My goal was a formation energy of −1.9840 eV/atom for ZrTi3N4 (C2/m), within 0.0030 eV/atom, by adjusting the share of Ti replaced by Hf. I did the calculations in VASP 6.6.1 at the PBEsol level. Runs are possible only at 0, 33.3, 66.7 and 100 %.

At 0 %, the first result was −1.9172 eV/atom. The value from my first run was too high, and that run had used the last setting available in that direction. That left one side only, so I tried 33.3 % and got −1.9289 eV/atom.

Still not far enough, so I pushed on to 66.7 %, which gave −1.9525 eV/atom. That moved toward the target, though not enough. I continued to 100 % and got −1.9829 eV/atom. This meets the target of −1.9840 eV/atom within the tolerance, and I ended the search after four runs.

The table below collects the runs described above, in the order in which I made them.

| share replaced (%) | formation energy (eV/atom) |
|---|---|
| 0 | −1.9172 |
| 33.3 | −1.9289 |
| 66.7 | −1.9525 |
| 100 | −1.9829 |